## Finding the thickness of a film with (11-20) faces at which MgZn3Se2S2 (P3m1) reaches the wanted mean nearest-neighbour distance

You want to know what thickness of a film with (11-20) faces brings the mean nearest-neighbour distance of MgZn3Se2S2 (P3m1) to 2.385 Å, give or take 0.002 Å. I find out with PET-OMat-S in UPET. I can run the calculations at 4, 6, 8 and 10 Å and at no other settings.

The first result, at 8 Å, is 2.370 Å.

The value is too low. With only one run I cannot tell the direction, so I try 10 Å next and get 2.385 Å. This lies within the tolerance, so I stop the search.